# Dependence of the electron affinity of MgCdSeS (P3m1) on thickness of a film with (11-20) faces

The question addressed is at which thickness of a film with (11-20) faces the electron affinity of MgCdSeS (P3m1) comes to 3.09 eV, within 0.02 eV. It is answered with PBE0@PBE calculations in GPAW 26.7.0. All structures had previously been relaxed using r2SCAN. Runs are restricted to 6.2, 8.3, 10.4 and 12.5 Å.

The initial calculation is performed at 12.5 Å and yields 3.42 eV.

8.3 Å was chosen next and gave 3.30 eV. It was selected because the first run, made at an extreme setting, gave a value that was too high, which leaves only the settings on one side.

The last step went the right way but not far enough, so 6.2 Å, further on, is run next. It gives 3.08 eV.

This lies within the tolerance of the target, and the search is stopped here.

All runs are reported below in the sequence in which they were performed.

| thickness (Å) | electron affinity (eV) |
|---|---|
| 12.5 | 3.42 |
| 8.3 | 3.30 |
| 6.2 | 3.08 |